## Finding the biaxial strain in the (001) plane at which SiO2 (rutile) reaches a target density

In this section I look for the biaxial strain in the (001) plane that brings the density of SiO2 (rutile) to 4.280 g/cm³, within 0.010 g/cm³, with calculations done in VASP 6.6.1 at the PBE level. Only the settings -2.4, -1.2, 0, +1.2 and +2.4 % were available for the runs.

The first run, at 0 %, gives 4.133 g/cm³. It is known that stretching a crystal usually lowers its density. As the current value was too low, this pointed towards -1.2 %, and that run returned 4.208 g/cm³.

According to a straight line through the last two points, the target lies at about -2.4 %. The nearest setting that can be used is -2.4 %, which gives 4.282 g/cm³. That is within the tolerance, so this run concluded the search.